Searching among crystals that contain selenium for a given density

Worked exercise: from a list of 9 crystals that contain selenium, identify one with a density of 8.33 g/cm³, give or take 0.20 g/cm³. The calculations use MACE-MPA-0 in MACE and are done one by one.

For every candidate the mean atomic mass is known beforehand, as listed here.

```
candidate    structure  mean atomic mass (u)
CdPb2TeSe2        Imm2                135.39
Zn3Be3TeSe5         Cm                 62.14
Pt3Te2Se4         C2/m                128.48
Cu4TeSe5          I4/m                 77.66
TiCrSe2          P-3m1                 64.45
Zn6TeSe3S2          Pm                 68.41
SnPb3Se4        P4/mmm                132.02
VCuSeS            Pmm2                 56.38
ZnPtSe2          P-3m1                104.60
```

For crystals that contain selenium, earlier results indicate that the density is mostly higher where the mean atomic mass is higher. We let this steer the search.

Starting with VCuSeS, the calculation gives 4.58 g/cm³. The target has not been reached, and so the next choice is Pt3Te2Se4, with a higher mean atomic mass (128.48 u). This gives 8.86 g/cm³. To bring the value down, we move to ZnPtSe2, whose mean atomic mass of 104.60 u is lower. Its result is 8.79 g/cm³. That is too high, so we turn to a crystal with a lower mean atomic mass: Cu4TeSe5, whose mean atomic mass is 77.66 u. It gives 6.79 g/cm³. After four runs, the position is as follows. The search rule and the values already obtained place the wanted mean atomic mass between 77.66 u and 104.60 u, yet no remaining candidate lies within those limits. The nearest we came was ZnPtSe2, with 8.79 g/cm³.